## Dependence of the density of AlGaPN (Pmm2) on biaxial strain in the (010) plane

The question is at which biaxial strain in the (010) plane the density of AlGaPN (Pmm2) comes to 3.81 g/cm³ to within 0.01 g/cm³. It is answered by calculations with MACE-MPA-0 in MACE. The protocol allows calculations at -1, -0.5, 0, +0.5 and +1 % and at no intermediate or further settings.

Run 1, at 0 %, gives 3.83 g/cm³. At this stage the result is too high, and stretching a crystal usually lowers its density. Setting +1 % is therefore run next. It gives 3.79 g/cm³. Estimate (straight line through the last two runs): about +0.50 %. Next run at +0.5 %, nearest available. Result: 3.81 g/cm³. The value is within the tolerance, which ends the search after three runs.